**Exercise: adjusting the share of Pb replaced by Ge to set the density of Au2Pb (I4_1/amd)**

At what share of Pb replaced by Ge does the density of Au2Pb (I4_1/amd) reach 13.5 g/cm³, to within 0.1 g/cm³? We answer this with calculations using PBEsol in the unnamed plane-wave code. The set of available settings is limited to 0, 25, 50, 75 and 100 %.

Starting at 75 %, we obtain 14.1 g/cm³. Since the value is too high and one run cannot indicate the direction, we try 50 % next. This gives 14.8 g/cm³. A linear estimate from the last two runs puts the target at about 96 %. The nearest setting we can use is 100 %, giving 13.5 g/cm³. The target of 13.5 g/cm³ is met within the tolerance, and the search ends here.